Finding the strain along [0001] under uniaxial stress that gives VMnC2 (P-6m2) a target mean nearest-neighbour distance

Here I determine, with PBEsol calculations in VASP 6.6.1, the strain along [0001] under uniaxial stress at which VMnC2 (P-6m2) has a mean nearest-neighbour distance of 2.004 Å within 0.001 Å. Runs were possible only at -3, -2, -1 and 0 %, so the answer is limited to these settings.

At 0 %, the first result is 2.009 Å.

Because stretching a crystal usually moves its atoms apart and the current value is too high, the next setting to try is -2 %. It gives 2.000 Å.

From a straight line through the last two points, the target should lie at about -1.1 %. The closest setting I can use is -1 %, and it gives 2.004 Å.

This result is within the tolerance, which ends the search after three runs.